Determination of the strain along [010] under uniaxial stress that yields a target uniaxial stress in InAgBi (Imm2)

Using UPET at the PET-OMat-S level, we search for the strain along [010] under uniaxial stress at which the uniaxial stress of InAgBi (Imm2) equals −0.8 GPa within 0.1 GPa. The set of settings at which runs were possible comprises -2, -1, +1 and +2 % and no others.

We begin at +1 %, which gives 0.7 GPa.

The current value is too high. As more stretching needs more tensile stress, the appropriate next setting is −2 %, for which the calculation returned −0.9 GPa.

The value thus meets the target of −0.8 GPa within the stated tolerance, and the search ends here after two runs.

Between the runs, a value of exactly −0.8 GPa is expected near −1.81 %.